The question is which of 8 elemental crystals has a density of states near the Fermi level of 2.396 states/eV per atom, within 0.070 states/eV per atom. I calculate the density of states near the Fermi level with SG4 in VASP, one candidate at a time. I collected the volume per atom of the candidates from earlier calculations in the following table.

\begin{tabular}{lrr}
\hline
candidate & structure & volume per atom (Å³) \\
\hline
In & Cmcm & 25.564 \\
Sn & I4\_1/amd & 26.570 \\
Mo & bcc & 15.349 \\
Pd & hcp & 14.586 \\
Pd & fcc & 14.531 \\
Pt & Cmcm & 15.076 \\
Au & hcp & 16.954 \\
Pd & R-3m & 14.556 \\
\hline
\end{tabular}

Earlier results for elemental crystals show that those with a larger volume per atom mostly have a lower density of states near the Fermi level. This relation guides the choice among the candidates.

1. Starting with In, I obtain a density of states near the Fermi level of 0.467 states/eV per atom.
2. Since the result is below the target, I picked a crystal with a smaller volume per atom: Pd (hcp), at 14.586 Å³. It gives 2.366 states/eV per atom.

This crystal meets the criterion, so I stopped after two runs.